## Finding a crystal with a given band gap among crystals that contain silicon

The search covers 15 crystals that contain silicon. The goal is a band gap within 0.2 eV of 3.4 eV, computed with PBEsol in Quantum ESPRESSO 7.5 for one candidate after another.

The table lists the mean nearest-neighbour distance of each candidate, taken from earlier calculations.

| candidate | mean nearest-neighbour distance (Å) |
|---|---|
| SiPbO4 (I4_1md) | 1.8174 |
| Si3Ge4C (P3m1) | 2.2369 |
| ZrTi2MoSi4 (Pmm2) | 2.5685 |
| Sr2Si (Pnma) | 3.1635 |
| NiPtSi4 (R-3m) | 2.3638 |
| Al2InSi3C3N3 (P31m) | 1.8652 |
| CoNiSi4 (Pmmn) | 2.2900 |
| HfTi3Si4 (Pmmm) | 2.6284 |
| Zr2SiGeS2 (P-4m2) | 2.6101 |
| Si7Sn (Cm) | 2.3693 |
| ScAlSi2O7 (C2) | 1.6962 |
| Mg2SiGeN4 (P2_1) | 1.8536 |
| Ni2SiGe (Pmc2_1) | 2.2919 |
| Na2Si2O5 (I4_1/a) | 1.7762 |
| CsAlSiO4 (C2) | 1.8474 |

Earlier results for crystals that contain silicon show that those with a larger mean nearest-neighbour distance mostly have a smaller band gap. This guides the choice.

The first candidate is CsAlSiO4, with a band gap of 4.6 eV.

Since the value exceeds the target, we pick Si3Ge4C, with a larger mean nearest-neighbour distance of 2.2369 Å. Its result is 0.0 eV.

The last two results, joined by a straight line, point to a mean nearest-neighbour distance of roughly 1.9490 Å. Among those left, Al2InSi3C3N3 is closest at 1.8652 Å, and its result is 2.9 eV.

This is too low, so the next candidate has a smaller mean nearest-neighbour distance: Mg2SiGeN4, at 1.8536 Å. It gives 3.4 eV.

This is the crystal the search was looking for. It took four runs.